## Locating a crystal of specified maximum gap near the Fermi level among tin-doped crystals

The task is to find, among 12 tin-doped crystals, one with a maximum gap near the Fermi level of 0.54 eV to within 0.04 eV. Candidates are calculated one by one with PBEsol in GPAW. The table below lists the distance to the site's neighbours for each candidate, taken from earlier calculations.

\begin{tabular}{lrrr}
\hline
candidate & crystal structure & defect & mean distance to neighbours (Å) \\
\hline
ScInN2 & P3m1 & Sn-doped, −1\% biaxial strain in the (0001) plane, cell of 36 atoms & 2.0883 \\
SrTiO3 & I4/mcm & Sn-doped, cell of 40 atoms & 2.0285 \\
Ga2HgSe4 & I-4 & Sn-doped, cell of 35 atoms & 2.7063 \\
Al5GaAs6 & Pmm2 & Sn-doped, cell of 24 atoms & 2.6075 \\
InAlSb2 & P3m1 & Sn-doped, cell of 36 atoms & 2.6891 \\
LaPtSb & half-Heusler & Sn-doped, cell of 24 atoms & 2.9086 \\
B3SbAs2 & P3m1 & Sn-doped, cell of 24 atoms & 2.2328 \\
Na3AsSe3 & R3c & Sn-doped, cell of 28 atoms & 2.6155 \\
GeBiSbTe4 & – & Sn-doped, sheet, cell of 28 atoms & 3.0750 \\
Al3Sb2P & Imm2 & Sn-doped, cell of 30 atoms & 2.6345 \\
SiGe & Imm2 & Sn-doped, cell of 30 atoms & 2.5632 \\
AlGa2Sb2As & Imm2 & Sn-doped, cell of 30 atoms & 2.7719 \\
\hline
\end{tabular}

Among tin-doped crystals, a larger distance to the site's neighbours has mostly gone with a smaller maximum gap near the Fermi level in earlier results, and the choice is guided by this.

The search begins with Sn-doped Na3AsSe3, which gives 1.22 eV.

With the result above the target, Sn-doped GeBiSbTe4 follows, having a distance to the site's neighbours of 3.0750 Å, which is larger. Its result is 0.52 eV.

The result falls within the tolerance of the target, so this is the crystal being sought.